Calculations with r2SCAN in VASP are used to find the biaxial strain in the (0001) plane at which the mean nearest-neighbour distance of GaIn5P6 (P3m1) equals 2.5175 Å to within 0.0020 Å. The search is confined to -2, -1, 0, +1 and +2 %, since runs are possible at these settings only.

At 0 %, the first calculation yields 2.5043 Å. The result so far is too low, and stretching a crystal usually moves its atoms apart. On that basis the search continues with +2 %, which returns 2.5285 Å. Fitting a straight line to the last two results puts the target near +1.1 %. A run at +1 %, the nearest available setting, yields 2.5170 Å. This is within tolerance of the target, and the search ends.